Which of these 10 films that contain scandium has an electron affinity of 3.331 eV, to within 0.060 eV? We find out by calculating candidates one after another with PBE in GPAW 26.7.0.

Earlier calculations give the following mean nearest-neighbour distance for each candidate.

```
candidate          crystal structure   film  mean nearest-neighbour distance (Å)
Sc2AlN3(10-10)                 P-3m1  5.4 Å                                 1.95
ScTaO4(001)                     P2/c  7.7 Å                                 1.94
Sc2GeTe3Se(010)                 Imm2  5.9 Å                                 2.72
ScAuGe(11-20)                 P6_3mc  8.7 Å                                 2.63
ScAl2P3(11-20)                 P-6m2  3.6 Å                                 2.42
Sc2O3(10-11)                    R-3c  8.9 Å                                 2.00
ScAuSn(110)             half-Heusler  4.6 Å                                 2.73
LiScS2(11-20)                   R-3m  3.7 Å                                 2.40
ScAlN2(100)                     C2/m  6.6 Å                                 2.09
ScTaPd2Sn2(11-20)                R3m  4.5 Å                                 2.63
```

Within films that contain scandium, the electron affinity is mostly larger when the mean nearest-neighbour distance is larger, based on earlier results. We lean on that here.

The first candidate is ScTaPd2Sn2(11-20), and its electron affinity comes out at 3.919 eV. Since the value is too high, we try LiScS2(11-20), which has a smaller mean nearest-neighbour distance of 2.40 Å. Result: 3.362 eV. This is the crystal we were looking for, so the search stops after two runs.